This search determines the biaxial strain in the (100) plane that brings the volume per atom of NbGaS4 (P2/m) to 19.00 Å³, within 0.02 Å³. Calculations use PBE+D3(BJ) and are performed in VASP. Runs are available only at the following settings: -1.5, -1, -0.5 and 0 %.

First run: setting 0 %, result 19.42 Å³. The current result is too high. It is known that stretching a crystal usually gives it more volume. Accordingly, -1 % is chosen next. Result: 19.13 Å³. From a linear estimate the target lies at about -1.45 %. At -1.5 %, the nearest available setting, the value is 18.99 Å³. This value lies within the tolerance around the target of 19.00 Å³, so the search stops here.